Our aim is a density of 12.088 g/cm³ for TaNbRu2 (P4mm), within 0.020 g/cm³, by choosing the biaxial strain in the (110) plane. We find the right setting through PET-OMat-S calculations done with UPET. For this question, results are available only for 0, +1.5, +3 and +4.5 %.

At 0 %, the first calculation yields 12.225 g/cm³. We know that stretching a crystal usually lowers its density. With the current value too high, this points to +1.5 % as the next setting, and the run there gives 12.081 g/cm³.

This value is close enough to the target, so the search is finished. To hit 12.088 g/cm³ exactly, interpolation between the runs suggests a setting of about +1.43 %.